Calculations with HSE06 in VASP are run on one candidate at a time to find which of 10 films that contain oxygen has an ionisation energy of 8.192 eV, within 0.100 eV. The calculations start from crystal structures that had previously been relaxed with PBE.

Earlier calculations supply the band gap of the candidates, and the table below gathers these values.

| candidate | crystal structure | film | band gap (eV) |
|---|---|---|---|
| Mg3ZnO4(110) | P4/mmm | 4.3 Å | 3.750 |
| SnO2(001) | – | 8 Å, Sn at the surface | 1.972 |
| ZnBeO2(11-20) | P3m1 | 8.9 Å | 4.079 |
| LaCuO2(10-10) | R-3m | 6.7 Å | 1.310 |
| La2TeO2(101) | I4/mmm | 11.8 Å | 2.060 |
| Si2GeO6(001) | – | 8 Å, Ge at the surface | 2.863 |
| Cu3AuSO(11-20) | R3m | 13.1 Å | 2.174 |
| CdSO4(100) | Pmn2_1 | 6.6 Å | 4.700 |
| Al2O3(100) | C2/m | 17.4 Å | 5.942 |
| ZrO2(100) | P4_2/nmc | 9.1 Å | 4.305 |

Among films that contain oxygen, earlier results indicate that a larger band gap mostly goes with a higher ionisation energy, so the search was steered by the band gap of each candidate.

The search begins with Cu3AuSO(11-20), and the calculation gives 5.951 eV.

The value falls short, so ZnBeO2(11-20) is calculated next, as its band gap of 4.079 eV is larger. This gives 7.106 eV.

From a straight line through the previous two points, the target should correspond to a band gap of about 5.870 eV. The candidate nearest to this is Al2O3(100), with 5.942 eV, which gives 8.133 eV.

With this the search ended, since this crystal meets the target of 8.192 eV, after three runs in total.